The aim is to find, among 11 crystals of three elements, a crystal whose Young's modulus is 49.5 GPa to within 10.0 GPa. Candidates are calculated one after another using PET-OMAD-S in UPET. The table below lists the volume per atom of each candidate, taken from previous calculations.

```
candidate,volume per atom (Å³)
ZrBeSi (P6_3/mmc),14.237
K4HBr3 (Pm-3m),33.431
LiZnPt6 (P4/mmm),14.242
AlCuRh2 (P4/mmm),12.746
In6Sb5P (P-3m1),26.155
GaInS2 (Pmn2_1),21.351
Zn2SeS (P3m1),20.763
Si2GeSn (Fmm2),25.253
La4PN3 (Pm-3m),20.773
K3AgCl4 (Pm-3m),27.207
Al4NiOs3 (Im-3m),13.068
```

For crystals of three elements, previous results indicate that the Young's modulus is mostly lower where the volume per atom is larger. The choice of candidates is guided accordingly. The search starts with K3AgCl4, and the result is 29.3 GPa. The result is too low, so a crystal with a smaller volume per atom is taken next: In6Sb5P, with a volume per atom of 26.155 Å³. It gives 46.0 GPa. This crystal therefore meets the requirement, and the search concludes after two runs.